**Crystals that contain rhodium: selection by maximum atomic spin moment**

This section searches 8 crystals that contain rhodium for one with a maximum atomic spin moment of 2.930 μB to within 0.100 μB, calculating the maximum atomic spin moment of each candidate in turn with r2SCAN+rVV10 in the unnamed plane-wave code.

The volume per atom of each candidate, known from earlier calculations, is listed below.

<table>
<tr><th>candidate</th><th>structure</th><th>volume per atom (Å³)</th></tr>
<tr><td>MnRh2Sn</td><td>Heusler</td><td>15.12</td></tr>
<tr><td>V2CrRh5</td><td>Amm2</td><td>13.31</td></tr>
<tr><td>Cr3Rh5</td><td>Amm2</td><td>13.52</td></tr>
<tr><td>CoRh</td><td>WC type</td><td>12.44</td></tr>
<tr><td>Ni2Rh7</td><td>P-31m</td><td>13.07</td></tr>
<tr><td>LuMnRh2</td><td>Heusler</td><td>16.04</td></tr>
<tr><td>TiMnRh2</td><td>Heusler</td><td>14.20</td></tr>
<tr><td>CuRh</td><td>WC type</td><td>12.76</td></tr>
</table>

Earlier results for crystals that contain rhodium show that those with a larger volume per atom mostly have a larger maximum atomic spin moment. This guides the choice of candidates.

CuRh is taken first. Result: 0.527 μB. Since the result falls short of the target, the search turns to TiMnRh2, whose volume per atom is larger, at 14.20 Å³. Its result is 3.971 μB. From the last two results, a linear estimate places the target at a volume per atom of about 13.76 Å³. The candidate nearest to this is Cr3Rh5, with a volume per atom of 13.52 Å³. It gives 2.946 μB. This is within the tolerance of the target, so this crystal is the one sought.